For BeGa2O4 (P2_1/m), the share of Ga replaced by Al is changed until the bulk modulus is 149.9 GPa, within 0.5 GPa. All runs are done with PBE in the unnamed plane-wave code. Only the values 25, 50, 75 and 100 % can be sampled in the calculations.

A first run at 75 % yields 153.5 GPa.

The result is above the target. A single run cannot show the direction, so the next run is at 50 %. It gives 149.6 GPa.

This value is close enough to the target. The search is complete after two runs.

By interpolation, the value would be exactly 149.9 GPa at about 51.9 %.